The aim is an in-plane stress of -4.3 GPa for Ti3NbSi4 (Pmmm), within 0.4 GPa. The biaxial strain in the (001) plane required is searched for with PBEsol in VASP. No settings other than -2.4, -1.2, +1.2 and +2.4 % were considered in the runs.

At +2.4 %, the first run yields 3.6 GPa.

It is known that more stretching needs more tensile stress. As the current value is too high, +1.2 % is run next and gives 1.9 GPa.

A straight line through the last two runs reaches the target at about -3.2 %. The nearest available setting, -2.4 %, gives -4.4 GPa.

This is within the tolerance, and the search is ended.